We want the strain along [11-20] under uniaxial stress at which Ge2Sb2Te5 (P-3m1) has a volume per atom of 31.92 Å³. A deviation of up to 0.01 Å³ is acceptable. The calculations use rVV10 in the unnamed code. Only the settings -1.5, -0.75, 0, +0.75 and +1.5 % are available for the calculations.

Step 1: run at 0 %. The value is 32.06 Å³. We have a value that is too high. It is known that stretching a crystal usually gives it more volume. That points the search toward -0.75 %. With -0.75 % we obtain 32.00 Å³. We draw a straight line through the last two results. It meets the target near -1.75 %. We run at -1.5 %, the closest setting, and get 31.92 Å³. The result agrees with the target 31.92 Å³ within the tolerance. We stop after three runs.

The table below lists all runs described above. They appear in the order in which they were made.

```
strain (%),volume per atom (Å³)
0,32.06
-0.75,32.00
-1.5,31.92
```